The strain along [010] under uniaxial stress at which the uniaxial stress of HfTiI8 (P2) reaches 0.09 GPa, within 0.02 GPa, is sought by calculations with PET-OMat-S+D3(BJ) in UPET. Calculations can be carried out at -1, -0.5, +0.5 and +1 % and at no other settings.

The initial calculation is performed at −1 % and yields −0.18 GPa. Because more stretching needs more tensile stress, and the value so far is too low, the search was moved to +0.5 %. A value of 0.10 GPa was found. This lies within the tolerance of the target, and the search is stopped here.